Among 9 films that contain cadmium, a crystal with an electron affinity of 4.016 eV within 0.030 eV is sought. The electron affinity is calculated for one candidate at a time, with SCAN in VASP 6.6.1. The geometries used here were obtained from an earlier relaxation with PBE. The table below lists the band gap of each candidate, taken from earlier calculations.

| candidate | crystal structure | film | band gap (eV) |
|---|---|---|---|
| CdSiN2(11-20) | R3m | 9.5 Å | 0.5 |
| ZnCdBrN(11-20) | R3m | 6.9 Å | 0.7 |
| CdSe(10-10) | – | 8 Å, Se at the surface | 1.6 |
| Cd2P3Cl(001) | C2/c | 11.3 Å | 0.2 |
| Zn2Cd3TeSe4(010) | Cm | 8.6 Å | 1.8 |
| BeCd2Se2S(010) | Imm2 | 12.3 Å | 1.7 |
| Cd2TeSe(10-10) | – | 8 Å, Te at the surface | 1.2 |
| Cd6Te5Se(10-10) | P31m | 6.9 Å | 1.9 |
| Cd2SeS(10-10) | – | 8 Å, S at the surface | 1.8 |

Among films that contain cadmium, a larger band gap has mostly gone with a smaller electron affinity in earlier results. The choice of candidate is guided by this.

The first candidate is Cd2P3Cl(001), with a calculated electron affinity of 5.108 eV. As the last value lies above the target, Cd6Te5Se(10-10), with a larger band gap of 1.9 eV, follows. It yields 3.830 eV. A straight line through the last two results puts the target at a band gap of about 1.7 eV. Of the remaining candidates, BeCd2Se2S(010) comes nearest (1.7 eV) and gives 3.966 eV. From a straight line through the two most recent points, a band gap of about 1.6 eV is expected to meet the target. Among those left, CdSe(10-10) (1.6 eV) is nearest, and its result is 4.349 eV. No crystal was found. The band gap sought was narrowed to the range from 1.6 eV to 1.7 eV by the results and the guiding rule, and no untried candidate falls within it. The closest value, 3.966 eV, was recorded for BeCd2Se2S(010).